We search 11 crystals of the Cu3Au type for one with a density of 6.043 g/cm³, give or take 0.200 g/cm³, running PBE in VASP for one candidate at a time.

Known beforehand for all candidates, the mean atomic mass is:

```
candidate  mean atomic mass (u)
Sr3Re                     112.3
Na3H                       17.5
ScMo3                      83.2
Cs3Ti                     111.6
Zr3S                       76.4
Y3Ir                      114.7
BO3                        14.7
CdGe3                      82.6
Sr3Os                     113.3
B3I                        39.8
Si3C                       24.1
```

The choice follows a trend from earlier results: in crystals of the Cu3Au type, the mean atomic mass and density mostly rise together, so a higher mean atomic mass points to a higher density.

We begin the search at Sr3Re, which yields 5.734 g/cm³. Below target, so a higher mean atomic mass is next: Y3Ir (114.7 u) gives 7.853 g/cm³. Above target, so a lower mean atomic mass is next: Sr3Os (113.3 u) gives 5.990 g/cm³. Target reached: Sr3Os gives 5.990 g/cm³, after three runs.